**Dependence of the mean nearest-neighbour distance of KNbO3 (P4mm) on strain along [100] under uniaxial stress**

For KNbO3 (P4mm), the strain along [100] under uniaxial stress was sought at which the mean nearest-neighbour distance equals 2.0989 Å to within 0.0006 Å, using CP2K with PBE. Runs can be carried out at 0, +0.8, +1.6 and +2.4 % and at no other settings.

At +1.6 %, the first calculation yielded 2.1080 Å.

Because stretching a crystal usually moves its atoms apart, a result that is too high indicates on which side the next setting lies. 0 % was therefore run, giving 2.0992 Å. This lies within the tolerance, and the search was completed.